The question here is at which biaxial strain in the (001) plane the volume per atom of Ga3In2Sb5 (I-4m2) reaches 31.820 Å³, within 0.030 Å³. Calculations with PET-OMat-S+D3(BJ) in UPET 0.3.1 are used to answer it. Only the settings 0, +0.8, +1.6 and +2.4 % can be used for the calculations.

At 0 %, the first calculation gives 31.204 Å³. The value so far is too low. Since stretching a crystal usually gives it more volume, the next run moves to +0.8 %, which gives 31.420 Å³. From the last two runs, a linear estimate places the target near +2.28 %. The run at +2.4 %, the nearest available setting, gives 31.822 Å³. This meets the tolerance, and no further runs are needed.